Screening crystals of two elements by density

The task is to find, among 12 crystals of two elements, one with a density of 9.160 g/cm³ within 0.500 g/cm³. Candidates are calculated one after another using PET-MAD-S 1.6 in UPET.

We already know the mean atomic mass of all the candidates. The values are listed below.

| candidate | mean atomic mass (u) |
|---|---|
| WSe3 (P4/nmm) | 105.2 |
| PtSn4 (Ccce) | 134.0 |
| AuPt (R-3m) | 196.0 |
| GaP (Pa-3) | 50.3 |
| Nb3W (Fm-3m) | 115.6 |
| TiAl2 (Pmmn) | 33.9 |
| Nb3Ru (Fm-3m) | 94.9 |
| WSe3 (P6/mmm) | 105.2 |
| SiO2 (C222_1) | 20.0 |
| CuW (P4/mmm) | 123.7 |
| SiO2 (I-42d) | 20.0 |
| Si2C (P-3m1) | 22.7 |

Among crystals of two elements, a higher mean atomic mass has mostly gone with a higher density in earlier results. This helps us decide which candidate to try. For SiO2 (I-42d), the first candidate, the calculated density is 2.223 g/cm³. The value lies below the target, and the next choice is therefore Nb3Ru, with a higher mean atomic mass of 94.9 u. Its result is 9.391 g/cm³. That matches the target of 9.160 g/cm³ within the tolerance, and the search is complete after two runs.